Screening crystals that contain silver by their elastic constant C12

The task is to find, among 9 crystals that contain silver, one with an elastic constant C12 of 49.4 GPa (within 2.0 GPa). Candidates are calculated one by one using PBEsol in the unnamed plane-wave code.

From earlier calculations, we already know the formation energy of every candidate. The table lists them.

\begin{tabular}{lr}
\hline
candidate & formation energy (eV/atom) \\
\hline
In2Ni3Ag (P-6m2) & -0.0461 \\
TiAlAg2 (P4mm) & -0.1696 \\
Ag6TeO6 (R-3) & -0.3726 \\
Th2Ag (I4/mcm) & -0.0733 \\
Cu2AgPt (P4mm) & -0.0091 \\
HfAgSn (P-62m) & -0.1568 \\
TiAl2Ag (I-4m2) & -0.1898 \\
AlAgS2 (P3m1) & -0.7413 \\
CuAg3Ge4P4S4 (R3m) & -0.1328 \\
\hline
\end{tabular}

Among crystals that contain silver, a higher formation energy has mostly gone with a higher elastic constant C12 in earlier results. That guides the choice here.

The search opens with Cu2AgPt, whose elastic constant C12 is 124.5 GPa.

The result is too high. We move to Ag6TeO6, whose formation energy is lower at -0.3726 eV/atom, and get 50.1 GPa.

Found it after two runs. The search ends.